Target: a lattice parameter b of 13.1449 Å for Al2GaN3 (C222), within 0.0070 Å. Setting to vary: pressure. Each value is calculated with r2SCAN in VASP 6.6.1. Only 0, 2.5, 5 and 7.5 GPa can be used as settings.

We start at 0 GPa. The result is 13.2412 Å.

The value so far is too high. Since pressure usually shortens the lattice parameters, the next setting is 5 GPa. It gives 13.1415 Å. This is within the tolerance. The search ends after two runs.